**PdPt5SiGe2 (Amm2): choice of strain along [010] under uniaxial stress for a target volume per atom**

Question: which strain along [010] under uniaxial stress brings the volume per atom of PdPt5SiGe2 (Amm2) to 14.901 Å³, within 0.005 Å³? Method: PBEsol in VASP. Calculations can be run at -1.5, 0, +1.5 and +3 % and at no other settings.

The first calculation is done at 0 %. It gives 14.827 Å³. A value that is too low calls for a change of setting. It is known that stretching a crystal usually gives it more volume. This points to +3 %. With +3 %, the value is 14.902 Å³. The search ends here, after two runs. The result is within the tolerance. By interpolation, exactly 14.901 Å³ corresponds to about +2.96 %.